The goal is an electron affinity of 4.324 eV, within 0.030 eV. There are 14 films that contain indium to choose from, and each is calculated with r2SCAN in the unnamed code only when needed. Structures were not relaxed with the method used here but earlier, with PBE.

Before starting, look at the band gap of the candidates, which earlier calculations provide:

| candidate | crystal structure | film | band gap (eV) |
|---|---|---|---|
| Ga3InP4(11-20) | P3m1 | 9.9 Å | 1.8 |
| GaInBAs3(11-20) | P3m1 | 7.9 Å | 0.9 |
| InCuSe2(110) | I-42d | 6.2 Å | 1.0 |
| GaIn3N4(010) | Cm | 3.5 Å | 1.4 |
| GaIn4As5(100) | Imm2 | 8.6 Å | 1.1 |
| GaIn5As6(010) | Cm | 13.0 Å | 0.8 |
| In2AsP(11-20) | R3m | 6.4 Å | 0.9 |
| GaInN2(11-20) | R3m | 5.1 Å | 0.8 |
| GaIn4Sb5(11-20) | R3m | 9.3 Å | 0.9 |
| GaInAs2(11-20) | R3m | 6.3 Å | 0.7 |
| AlGa2In2As5(11-20) | R3m | 4.2 Å | 1.9 |
| AlGaIn3Sb3N2(010) | Cm | 8.0 Å | 0.6 |
| In5AsP4(100) | Imm2 | 6.4 Å | 0.9 |
| ScInN2(11-20) | R-3m | 6.5 Å | 0.2 |

Earlier results for films that contain indium show that those with a larger band gap mostly have a smaller electron affinity, and this guides the choice.

The search begins with Ga3InP4(11-20), whose electron affinity is 3.820 eV.

Too low. A smaller band gap is needed, so InCuSe2(110) (1.0 eV) is next, giving 4.330 eV.

So InCuSe2(110) is the answer, with 4.330 eV, found after two runs.